Among 12 crystals that contain zirconium, we want one whose formation energy is -3.13 eV/atom, within 0.09 eV/atom. The formation energy comes from PBE calculations in Quantum ESPRESSO 7.5, one crystal at a time.

The mean atomic mass of each candidate is already known. It is listed below.

```
candidate            mean atomic mass (u)
ZrTiGe2 (P-6m2)                      71.1
NaZr2BiO6 (Fm-3m)                    51.0
Zr5AuSn3 (P6_3/mcm)                 112.1
ZrRuPb2O6 (R3m)                      70.3
Na2ZrWCl6 (P-3m1)                    53.4
Zr6TiGeO16 (C2)                      38.5
Zr2Al3Ga3 (P-4m2)                    59.1
Zr7C3N4 (C2/m)                       52.2
Zr2VCN2 (P3m1)                       45.6
ZrHfSiGeO8 (I-4m2)                   41.5
ZrHfTi2N4 (Cmmm)                     52.7
ZrTiNbN3 (I4mm)                      45.7
```

Earlier results for crystals that contain zirconium show a pattern. Those with a higher mean atomic mass mostly have a higher formation energy. This guides our choice. For Na2ZrWCl6, the first candidate, the formation energy is -1.15 eV/atom. The value is above the target. So the next crystal should have a lower mean atomic mass. Zr6TiGeO16 has 38.5 u, and it gives -3.14 eV/atom. So this crystal is the one we wanted. We stop.